Searching among crystals that contain cobalt for a target density

Which of the 17 crystals that contain cobalt reaches a density of 7.6 g/cm³, within 0.2 g/cm³? The candidates are calculated in turn with SevenNet-l3i5, using SevenNet 0.13.0. For all candidates, the mean atomic mass is known in advance:

| candidate | structure | mean atomic mass (u) |
|---|---|---|
| NbMnGaCo | F-43m | 69 |
| Co2Rh3Ru | C2/m | 88 |
| CoNiGe2 | Pmn2_1 | 66 |
| FeCoNi2B4 | Pm | 34 |
| Fe2Co2Ni | R3m | 58 |
| Co2Ru | CdI2 type | 73 |
| Ta3Co3SiGe2 | P-62m | 99 |
| CoPd3 | P4/mmm | 95 |
| Co2Ru | C2/m | 73 |
| Ta3Co3SiGe2 | P-6 | 99 |
| CoSnO3 | R-3 | 45 |
| CoNiSiGe | P2_1 | 55 |
| La2MnCoSi2 | P-4m2 | 75 |
| CoPd | P4/mmm | 83 |
| Ti2Co3Ir3 | R-3m | 106 |
| MnCoSn2O6 | R3 | 45 |
| CoCu | P2/m | 61 |

Since earlier results for crystals that contain cobalt show that a higher mean atomic mass mostly comes with a higher density, the candidates are chosen with this in mind.

For Ti2Co3Ir3, taken first, the result is 13.2 g/cm³.

Too high. We move to a lower mean atomic mass and take CoNiSiGe, whose mean atomic mass is 55 u. The result is 7.6 g/cm³.

This agrees with the target of 7.6 g/cm³ within the tolerance, which identifies the crystal sought after two runs.